Matching a target maximum gap near the Fermi level within point defects in crystals that contain barium

This search covers 10 point defects in crystals that contain barium. It looks for a maximum gap near the Fermi level of 2.69 eV, within 0.06 eV. Each run is a PBEsol calculation in SIESTA 5.4.2 for a single candidate.

Known values of the distance to the site's neighbours from earlier calculations are listed for all candidates.

| candidate | crystal structure | defect | mean distance to neighbours (Å) |
|---|---|---|---|
| Ba3Hf2SnO9 | P-3m1 | N-doped, cell of 30 atoms | 2.134 |
| BaSrHf2O6 | Cmmm | 16.7% N | 2.140 |
| Ba2LaNbO6 | C2/m | F-doped, cell of 30 atoms | 2.256 |
| Ba2H3NO6 | P-62m | K-doped, cell of 24 atoms | 2.893 |
| BaZrO3 | I4/mcm | 16.7% Cl | 2.556 |
| Ba3Zr2O7 | I4/mmm | 7.14% Cl | 2.512 |
| BaLaAlS4 | P2_1/m | Si-doped, cell of 28 atoms | 2.137 |
| Ba2SrZr3O9 | P4/mmm | La-doped, cell of 30 atoms | 2.880 |
| BaWO4 | I4_1/a | Cs-doped, cell of 24 atoms | 2.912 |
| Ba2ZnMoO6 | Fm-3m | N-doped, cell of 40 atoms | 1.934 |

The choice of candidates relies on earlier results for point defects in crystals that contain barium. There, the maximum gap near the Fermi level mostly rises with the distance to the site's neighbours. Those with a larger distance to the site's neighbours mostly have a larger maximum gap near the Fermi level. Run 1: Si-doped BaLaAlS4. Result: 1.39 eV. Too low. The next pick is BaZrO3 with 16.7% Cl, whose distance to the site's neighbours is larger, at 2.556 Å. It gives 2.67 eV. This is the crystal looked for. The search concludes.